At what share of Si replaced by Pb is the formation energy of Si3Ge4Sn (I-42m) equal to 0.1692 eV/atom, within 0.0060 eV/atom? r2SCAN calculations in VASP give the answer. Runs are possible only at the following settings: 0, 33.3, 66.7 and 100 %.

First run: 33.3 %, result 0.0974 eV/atom.
This falls short of the target. To find the direction, a second run is made at 100 %. The result is 0.1805 eV/atom.
The target sits between the runs at 33.3 % and 100 %, so the next run is at 66.7 %, with 0.1489 eV/atom.
No available setting reaches 0.1692 eV/atom within the tolerance. The results for 66.7 % and 100 %, which are neighbours, enclose it. Of these, 100 % is closer, giving 0.1805 eV/atom. Drawing a straight line between them, the target is met near 88 %.